For 11 crystals that contain bismuth I look for an elastic constant C11 of 179 GPa, allowing 7 GPa. The elastic constant C11 is calculated in SevenNet 0.13.0 with SevenNet-l3i5, one candidate after another. The mean nearest-neighbour distance of each candidate is known from earlier calculations and is listed below.

```
candidate,structure,mean nearest-neighbour distance (Å)
RbBiF4,R-3m,2.419
KBiF6,P4_2/mcm,2.122
LiHfTiBiO6,R3,2.022
TiAlBi2O6,R3,2.020
Zn3Bi2,Pn-3m,2.863
Rb2Pb3Bi,R-3m,3.594
LaSc2BiO6,P3m1,2.213
Al2Ga5BiO12,R3,1.954
YBiTeSe,R3m,3.016
Fe2RuBiO6,R3,2.053
Na2LiBiO4,P-6m2,2.186
```

Among crystals that contain bismuth, a larger mean nearest-neighbour distance has mostly gone with a lower elastic constant C11 in earlier results. I let this guide which candidate to try.

1. I start with RbBiF4 and obtain 73 GPa.
2. The result stays under the target, so the next candidate should have a smaller mean nearest-neighbour distance. For Al2Ga5BiO12, with 1.954 Å, I get 307 GPa.
3. A straight line through the last two results puts the target at a mean nearest-neighbour distance of about 2.208 Å. Of the candidates left, LaSc2BiO6 comes nearest with 2.213 Å, and it gives 156 GPa.
4. From the last two results, a straight line points to a mean nearest-neighbour distance of about 2.174 Å. I take Na2LiBiO4, whose mean nearest-neighbour distance of 2.186 Å is the closest remaining, and get 61 GPa.
5. This goes against the rule: Na2LiBiO4 lies further from the target than before. So mean nearest-neighbour distance alone does not settle the matter, and I continue. To bring the value up I take TiAlBi2O6, whose mean nearest-neighbour distance of 2.020 Å is smaller. It yields 181 GPa.

So this is the crystal the search was meant to find.